Finding a target longitudinal speed of sound among crystals that contain gallium

We search among 11 crystals that contain gallium for one with a longitudinal speed of sound of 4.175 km/s within 0.100 km/s, computing one candidate after the other with PET-OMAD-S in UPET 0.3.1. Earlier calculations give the volume per atom of each candidate, as the following table lists.

```
candidate      structure  volume per atom (Å³)
Ga4SbP3            P-43m                22.006
AlGaAg2Se4           I-4                24.184
Ga2S3               R-3c                17.994
Ga7BP8                Pm                18.793
AlGa3InN5            R3m                11.991
Ga2InBi2Sb          P3m1                32.635
Ga4In2Sb3AsP2         P1                26.249
Sc3Ga2InN6          C2/c                10.847
Ga2BP3             I-4m2                16.893
Ga6Sb5P               Cm                26.922
GaPt3             I4/mcm                14.723
```

To choose candidates, we use a trend from earlier results: among crystals that contain gallium, a larger volume per atom mostly comes with a lower longitudinal speed of sound. Sc3Ga2InN6 comes first. Its longitudinal speed of sound is 7.658 km/s. The result exceeds the target. Next comes Ga4In2Sb3AsP2, whose volume per atom is larger at 26.249 Å³, and it yields 4.195 km/s. The result satisfies the target 4.175 km/s, so the search ends here. It takes two runs.